Dependence of the shear modulus of Au (fcc) on share of Au replaced by Co

Question: at which share of Au replaced by Co does the shear modulus of Au (fcc) reach 26.9 GPa, within 2.0 GPa? The answer is obtained from EAM calculations in LAMMPS 22 Jul 2025. Calculations are available only at 0, 50, 75 and 100 %.

The first run, at 50 %, gives 48.7 GPa.
Above target, direction unknown. A second run at 75 % gives 53.2 GPa.
The value moved away from the target. A run at 0 %, on the opposite side, gives 27.5 GPa.
This meets the target within the tolerance. No further runs were made.